Among 9 crystals that contain antimony, the search looks for one with an effective hole mass of 0.40 mₑ (within 0.05 mₑ). Each candidate is calculated separately with LDA in SIESTA 5.4.2. All crystal structures in this set come from an earlier relaxation with r2SCAN.

The following table collects the band gap of the candidates, as found in earlier calculations.

| candidate | band gap (eV) |
|---|---|
| Al4SbAs2P (R3m) | 0.457 |
| K3SbCl6 (Fm-3m) | 3.209 |
| Al5SbAs4 (Imm2) | 0.902 |
| CsRbAgSbCl6 (F-43m) | 1.170 |
| Hf2InPt2Sb (I-42d) | 0.886 |
| Al4Ga2Sb5As (Cm) | 0.424 |
| K3SbS4 (I-43m) | 2.066 |
| Ga6SbAs2P3 (Pm) | 0.309 |
| Sr2Ca2BiSbO (I4mm) | 0.863 |

The choice of candidates is guided by earlier results for crystals that contain antimony. In these, a larger band gap has mostly come with a larger effective hole mass.

K3SbCl6 is calculated first, with a result of 1.33 mₑ. To bring the result down, the search picks a crystal with a smaller band gap: CsRbAgSbCl6 (1.170 eV). It gives 0.39 mₑ. The search stops here, since this crystal is the one that was looked for.